For AlN (rock salt), the biaxial strain in the (111) plane is varied until the strain normal to the plane comes to -0.089 %, within 0.020 %. The calculations use PBE+D4 in CP2K. Calculations are limited to -1.6, -0.8, +0.8 and +1.6 %.

Run 1, at -1.6 %: 0.195 %.
The result so far is too high, and a crystal that is stretched in a plane usually gets thinner across it. This points to +0.8 %. Result: -0.095 %.
This is within the tolerance, and the search ends after two runs.
Exactly -0.089 % corresponds to roughly +0.750 %, interpolated between the runs.